## SiO2 (rutile): solving for the strain along [001] under uniaxial stress that yields a given mean nearest-neighbour distance

Goal of this workflow: a mean nearest-neighbour distance of 1.7931 Å (within 0.0030 Å) for SiO2 (rutile), reached by adjusting the strain along [001] under uniaxial stress. Each run is a MACE-MPA-0 calculation in MACE 0.3.16. You can choose from -3, -1.5, 0, +1.5 and +3 %. Other settings cannot be run.

At 0 %, the first calculation comes out at 1.7791 Å.

We know that stretching a crystal usually moves its atoms apart. With the current value too low, the workflow steps to +1.5 % and obtains 1.7929 Å. Since the value is within the tolerance, the workflow stops at this point.